For PbS (rock salt), the share of S replaced by Se is varied until the calculated density equals 7.873 g/cm³ within 0.030 g/cm³. All runs use PBEsol in SIESTA. Calculations are available only at the settings 0, 25, 50, 75 and 100 %.

The initial run is made at 25 % and gives 7.730 g/cm³. The value is below the target, and one result alone does not indicate the direction to go. A second run at 0 % gives 7.579 g/cm³. The last two results, joined by a straight line, point to about 49 %. Since the nearest available setting is 50 %, the next run is made there. It gives 7.877 g/cm³. This meets the target of 7.873 g/cm³ within the tolerance, and the search concludes after three runs.